# The share of Te replaced by Se at which Te (P3_121) reaches a given maximum zone-centre vibration frequency

Using PBE+D3(BJ) in Quantum ESPRESSO 7.5, we look for the share of Te replaced by Se that gives Te (P3_121) a maximum zone-centre vibration frequency of 167.60 cm⁻¹, within 4.00 cm⁻¹. Calculations are available only at the following settings: 0, 33.3, 50, 91.7 and 100 %.

The first run, at 100 %, gives 223.88 cm⁻¹. A value that is too high at the very edge of the range leaves only one side to search. Of the settings on that side, 50 % comes next. It gives 180.35 cm⁻¹. A linear estimate from the last two runs places the target near 35.4 %. We take the nearest available setting, 33.3 %, and obtain 168.22 cm⁻¹. With this result inside the tolerance, the search is complete. It took three runs.